We screen 9 crystals of two elements for a mean nearest-neighbour distance of 2.76 Å, within 0.03 Å, calculating one candidate after another with PET-OMAD-S in UPET.

Each candidate's mean atomic mass is already available, as listed below.

```
candidate,mean atomic mass (u)
ZrN (WC type),52.62
AuPd3 (R-3m),129.06
HfTa3 (Cmmm),180.33
GeO2 (Pa-3),34.88
WMo (C2/m),139.90
CdPt2 (cubic Laves),167.52
V2B (CdI2 type),37.56
Ca2In (Pnma),64.99
Cu2Au (cubic Laves),108.02
```

The choice is guided by earlier results for crystals of two elements: where the mean atomic mass is higher, the mean nearest-neighbour distance is mostly larger as well.

The mean nearest-neighbour distance of Cu2Au, the first candidate, comes out as 2.54 Å.

Too low, so we move to a higher mean atomic mass: WMo, with 139.90 u, gives 2.72 Å.

The value is below the target. A candidate with a higher mean atomic mass, CdPt2 at 167.52 u, gives 2.78 Å.

With the target of 2.76 Å met within tolerance, this crystal ends the search. In total, three runs were made.